**How I found the thickness of a film with (110) faces for a chosen surface energy in MoSiGe (I4mm)**

I searched for the thickness of a film with (110) faces at which the surface energy of MoSiGe (I4mm) comes to 2.181 J/m², with a tolerance of 0.004 J/m², running PBEsol in Quantum ESPRESSO 7.5. For this I'm restricted to runs at 4.6, 6.9, 9.2 and 11.5 Å.

At 11.5 Å the first calculation gives 2.200 J/m². With the first run placed at one end of the range of settings and its result too high, all remaining candidates lie on a single side. Among them, 6.9 Å comes next, and it gives 2.171 J/m². The results at 6.9 Å and 11.5 Å are on either side of the target, so I picked 9.2 Å in between and got 2.181 J/m². Since this is within the tolerance, I ended the search here.